Finding a crystal with a given density of states near the Fermi level among crystals of space group Pmm2 that contain hydrogen

Among 8 crystals of space group Pmm2 that contain hydrogen, we look for a density of states near the Fermi level of 0.269 states/eV per atom within 0.010 states/eV per atom. Candidates are run one after another with PBEsol in VASP. Known values of the volume per atom, taken from earlier calculations, are given for all candidates in the table.

```json
[
  {"candidate": "YGaH2Se2", "volume per atom (Å³)": 15.359},
  {"candidate": "GaBiTe2H2", "volume per atom (Å³)": 20.924},
  {"candidate": "TiHClO", "volume per atom (Å³)": 12.024},
  {"candidate": "LaGaTe2H2", "volume per atom (Å³)": 20.435},
  {"candidate": "V2SnPbH2", "volume per atom (Å³)": 12.916},
  {"candidate": "V2GeSnH2", "volume per atom (Å³)": 11.328},
  {"candidate": "GaInTe2H2", "volume per atom (Å³)": 18.901},
  {"candidate": "ScGaTe2H2", "volume per atom (Å³)": 17.601}
]
```

The choice is guided by earlier results for crystals of space group Pmm2 that contain hydrogen: where the volume per atom is larger, the density of states near the Fermi level is mostly lower. First up is LaGaTe2H2: 0.223 states/eV per atom. The value lies below the target. Next is GaInTe2H2, whose volume per atom of 18.901 Å³ is smaller, and it gives 0.275 states/eV per atom. The search is therefore over: this crystal meets 0.269 states/eV per atom.